We look among 10 crystals with the half-Heusler structure that contain bismuth for one with an elastic constant C11 of 121.46 GPa, within 7.00 GPa. The elastic constant C11 is calculated with PET-OMat-S in UPET 0.3.1, one candidate after another. As a starting point, earlier calculations supply the mean nearest-neighbour distance of each candidate, summarised below.

```
candidate  mean nearest-neighbour distance (Å)
TiCoBi                                   2.612
YPtBi                                    2.921
LiSnBi                                   3.161
InAuBi                                   2.990
YPdBi                                    2.916
LaPtBi                                   3.018
YNiBi                                    2.809
LiCeBi                                   2.979
VFeBi                                    2.571
DyPtBi                                   2.918
```

For crystals with the half-Heusler structure that contain bismuth, earlier results indicate that the elastic constant C11 is mostly lower where the mean nearest-neighbour distance is larger. The choice of candidates follows this trend.

1. The search opens with TiCoBi, which gives 230.19 GPa.
2. Since the value is too high, we choose YPdBi, which has a larger mean nearest-neighbour distance of 2.916 Å. The calculation yields 118.02 GPa.

The result agrees with the target within the tolerance, so the search ends with this crystal.